The question here is at which pressure the density of TiNbCl6 (Fm-3m) reaches 2.882 g/cm³, within 0.009 g/cm³. We answer it with PET-OMAD-S calculations in UPET. Calculations are possible at 0, 1, 2 and 4 GPa, and at no other settings.

Running at 0 GPa first, we obtain 2.712 g/cm³. So far the value is too low, and pressure raises the density. That points to 1 GPa as the next setting, and it gives 2.757 g/cm³. Drawing a straight line through the last two points puts the target near 3.8 GPa. We run at 4 GPa, the closest setting we can use, and get 2.883 g/cm³. This is within the tolerance of the target, so the search stops here.